The task is to find the strain along [001] under uniaxial stress that brings the volume per atom of CoNiCuSn (P2_1/m) to 13.284 Å³, within 0.008 Å³. Each run uses MACE-MPA-0 in MACE. Runs are possible at -1.5, -0.75, 0, +0.75 and +1.5 % only.

The first run, at 0 %, gives 13.322 Å³.

So far the result is too high, and stretching a crystal usually gives it more volume. The next run therefore uses -1.5 % and yields 13.242 Å³.

By a linear estimate from the last two runs, the target lies at about -0.71 %. At the nearest setting, -0.75 %, the result is 13.282 Å³.

This meets the target of 13.284 Å³ within the tolerance, so no further run follows.